### Selecting one of the films that contain gallium by its electron affinity

Which of 10 films that contain gallium reaches an electron affinity of 4.9 eV, within 0.1 eV? To answer this, I computed the electron affinity of one candidate at a time with r2SCAN in the unnamed plane-wave code.

The following table gives the previously calculated band gap for each candidate.

```
candidate          crystal structure                    film  band gap (eV)
Al3GaIn2N6(10-10)                  –  9 Å, In at the surface          1.458
AlGa2In3P6(100)                   C2                   6.0 Å          1.005
AlGaO3(100)                     C2/m                   6.0 Å          4.024
AlGa2In2P5(010)                   Cm                   7.9 Å          1.621
Ga5As2P3(11-20)                  R3m                   5.9 Å          0.618
Ga2SbAs(11-20)                     –  8 Å, As at the surface          1.044
AlGaIn2P4(010)                    Cm                   6.0 Å          0.895
GaAlN2(11-20)                   P3m1                   7.9 Å          2.595
GaCdSbSe(11-20)                  R3m                   6.5 Å          1.168
Ga2InAs3(100)                  I-4m2                   6.2 Å          0.459
```

For films that contain gallium, previous results indicate that the electron affinity is mostly smaller when the band gap is larger. This guided my selection. I began with Ga2SbAs(11-20) and found an electron affinity of 3.9 eV. The result lies below the target, which calls for a smaller band gap. I took Ga5As2P3(11-20), at 0.618 eV, and its calculation gave 4.9 eV. With this result inside the tolerance, I identified this crystal as the one sought.